For LaYAl2O6 (Imm2), the strain along [001] under uniaxial stress giving a volume per atom of 10.680 Å³, to within 0.010 Å³, was sought through a series of calculations with SevenNet-0 in SevenNet. The available settings were limited to -4.5, -3, -1.5 and 0 %, and no runs were made at other values.

A first calculation at 0 % yielded 10.815 Å³. The result up to this point was too high. Because stretching a crystal usually gives it more volume, the setting was changed to −3 %. This gave 10.681 Å³. This met the tolerance, and the search stopped after two runs.